The task was to find the pressure at which the mean nearest-neighbour distance of TiTa2NbO8 (Immm) reached 2.0138 Å, within 0.0010 Å. This was determined with MACE-MPA-0 calculations in MACE. The calculations could be set up at 0, 2, 4 and 6 GPa and at no other settings.

The first run, at 6 GPa, gave 1.9913 Å. It was known that pressure usually brings the atoms closer together. As the current value was too low, the search moved to 4 GPa, which gave 1.9979 Å. A linear estimate from the last two results put the target at about −0.8 GPa. The run was made at 0 GPa, the closest setting, and gave 2.0137 Å. This satisfied the target value, 2.0138 Å, within the tolerance. The search was stopped after three runs.